Biaxial strain in the (0001) plane required for a target band gap in KYS2 (R-3m)

The aim was a band gap of 1.936 eV for KYS2 (R-3m), with a tolerance of 0.020 eV, reached by varying the biaxial strain in the (0001) plane. All runs were done in FLEUR at the LDA level. Structural relaxation had been done beforehand with PBE. Runs were available for -3, -1.5, 0, +1.5 and +3 %, and only for these.

The first run, at 0 %, gave 2.163 eV. Since the result was too high and a single run gave no direction, a second run followed at -1.5 %. The result was 2.059 eV.

A straight line through the last two runs reached the target at about -3.3 %. The nearest available setting was -3 %, which gave 1.937 eV. That met the target: at -3 %, the result was 1.937 eV, after three runs in all.